The aim is to find, among 15 crystals that contain tin, a crystal whose effective electron mass is 0.829 mₑ to within 0.030 mₑ. Each candidate is calculated in turn with LDA using CP2K 2026.2. The geometries used here come from an earlier relaxation with r2SCAN.

From earlier calculations, the minimum direct gap of each candidate is already known:

<table>
<tr><th>candidate</th><th>structure</th><th>minimum direct gap (eV)</th></tr>
<tr><td>Na2La2Sn3O10</td><td>I4/mmm</td><td>1.42</td></tr>
<tr><td>Zn2Cd3Sn3O8</td><td>C2</td><td>1.08</td></tr>
<tr><td>K2GeSnCl6</td><td>Pm</td><td>3.08</td></tr>
<tr><td>MgZnSn2O6</td><td>R3</td><td>1.73</td></tr>
<tr><td>ZrSi3GeSnN8</td><td>R3m</td><td>0.99</td></tr>
<tr><td>TiSnO3</td><td>Amm2</td><td>1.92</td></tr>
<tr><td>ZnSn2PbO6</td><td>R3</td><td>1.64</td></tr>
<tr><td>GeSn5N8</td><td>F-43m</td><td>0.48</td></tr>
<tr><td>MgAl2SnO6</td><td>R32</td><td>1.68</td></tr>
<tr><td>K2SnCl6</td><td>Fm-3m</td><td>2.13</td></tr>
<tr><td>K2SnF6</td><td>Fm-3m</td><td>5.29</td></tr>
<tr><td>GeSn3O8</td><td>Pmmm</td><td>0.56</td></tr>
<tr><td>Si3Sn3N8</td><td>Pm</td><td>1.67</td></tr>
<tr><td>ZnSnO3</td><td>R-3</td><td>1.44</td></tr>
<tr><td>ZrSnSe2S2</td><td>P-4</td><td>1.03</td></tr>
</table>

In earlier results for crystals that contain tin, those with a larger minimum direct gap have mostly had a larger effective electron mass as well, and this guides the choice here. Starting with GeSn3O8, the calculation gives 0.158 mₑ. As the result lies below the target, the search continues with K2GeSnCl6, where the minimum direct gap is larger at 3.08 eV, and obtains 0.835 mₑ. This is the one we were after, which ends the search after two runs.